A density of 9.504 g/cm³, within 0.090 g/cm³, is the target. The 8 candidates are crystals of space group R3m that contain arsenic, and each is calculated individually with PBEsol in SIESTA. The following table lists the mean atomic mass, which is known for every candidate.

```
candidate  mean atomic mass (u)
Ga5As2P3                     59
Bi7As                       192
AlGaSbAs                     73
Ga3BAs4                      65
In5As2P3                     82
Ga5As3P2                     64
K4CdAsP                      54
Al5As2P3                     38
```

Among crystals of space group R3m that contain arsenic, a higher mean atomic mass mostly goes with a higher density, as earlier results show. The search uses this to choose the next candidate. The first candidate is Al5As2P3. Its density comes out as 2.897 g/cm³. A result that is too low calls for a higher mean atomic mass. The candidate Bi7As has 192 u. It yields 9.460 g/cm³. The result meets the target of 9.504 g/cm³ within the tolerance. This crystal is the one sought, and the search ends after two runs.